# Locating a desired substitution energy among zinc-doped crystals that contain arsenic

Which of 10 zinc-doped crystals that contain arsenic has a substitution energy of 0.173 eV, within 0.020 eV? Candidates were calculated one after another with SevenNet-0 in SevenNet. For each candidate, the table below lists the change in volume per atom from earlier calculations.

```
candidate    crystal structure                      defect  change in volume (%)
Al5GaSb2As4                 Cm  Zn-doped, cell of 24 atoms                 0.178
BaSrPd4As4                C2/m  Zn-doped, cell of 30 atoms                −0.151
Ga3InAs4                 P-43m  Zn-doped, cell of 32 atoms                 0.006
Ga2InAs2P                 P3m1  Zn-doped, cell of 24 atoms                −2.280
In7As6P                     R3  Zn-doped, cell of 28 atoms                −1.713
InAs               zinc blende  Zn-doped, cell of 32 atoms                −1.637
GaAlAs2                 P4/mmm  Zn-doped, cell of 32 atoms                 0.050
Al2GaInAsP3                 Cm  Zn-doped, cell of 48 atoms                 0.019
AlGa2As3                P6_3mc  Zn-doped, cell of 36 atoms                 0.007
In2SbAs                    R3m  Zn-doped, cell of 28 atoms                −2.224
```

The choice of the next candidate was based on earlier results for zinc-doped crystals that contain arsenic, in which a larger change in volume per atom mostly accompanies a higher substitution energy.

With Zn-doped In2SbAs as the first candidate, the substitution energy is 0.007 eV. The result falls short of the target. Moving to a larger change in volume per atom, we calculated Zn-doped InAs (−1.637 %) and obtained −0.160 eV. Moving away from the target, the result of Zn-doped InAs shows that the change in volume per atom is not the only relevant factor. We continued with further candidates. With the value below the target, we turned to Zn-doped BaSrPd4As4, whose change in volume per atom is larger at −0.151 %, giving 0.123 eV. Following the linear estimate of about 0.112 % for the change in volume per atom, the next candidate was Zn-doped GaAlAs2 (0.050 %), which yields 0.270 eV. Assuming a linear relation between the last two points, the target corresponds to a change in volume per atom of roughly −0.083 %. Among the candidates left, Zn-doped Ga3InAs4 is closest at 0.006 %, and it yields 0.167 eV. The search among crystals stopped here, with the sought crystal identified after five runs.